## Finding the biaxial strain in the (0001) plane that gives TiMn2 (P6_3/mmc) a set density

Task: find the biaxial strain in the (0001) plane at which TiMn2 (P6_3/mmc) has a density of 6.962 g/cm³ ± 0.020 g/cm³, using PBE in Quantum ESPRESSO. Runs can be done only at -2.4, -1.2, 0, +1.2 and +2.4 %.

At 0 %, the first result is 6.884 g/cm³. So far the result is too low, and stretching a crystal usually lowers its density. The search therefore moves to -1.2 % and obtains 6.975 g/cm³. The result is close enough to 6.962 g/cm³, and the search ends here.